The aim is to identify, among 9 crystals of space group I-42m, a crystal whose minimum direct gap is 3.848 eV within 0.100 eV. Candidates are calculated sequentially with BLYP, using VASP. The calculations used structures previously relaxed with r2SCAN. The candidates and their known mean atomic mass are listed below.

| candidate | mean atomic mass (u) |
|---|---|
| BaNa2SiSe4 | 65.9 |
| LaYAl2O6 | 37.8 |
| ZnAu2SiS4 | 77.0 |
| TaCu3Se4 | 85.9 |
| BaNa2SiTe4 | 90.2 |
| HfZnAu2S4 | 95.8 |
| LaAl2BiO6 | 49.8 |
| NbCu3Se4 | 74.9 |
| LaScAl2O6 | 33.4 |

Earlier results show that for crystals of space group I-42m the minimum direct gap is mostly smaller when the mean atomic mass is higher. The choice of candidates follows this trend. BaNa2SiTe4 is calculated first. Its minimum direct gap is 1.134 eV. This is below the target, so a crystal with a lower mean atomic mass is taken next: LaYAl2O6, with a mean atomic mass of 37.8 u. It gives 3.813 eV. The result agrees with the target of 3.848 eV within the tolerance, and this crystal is therefore the one that was sought.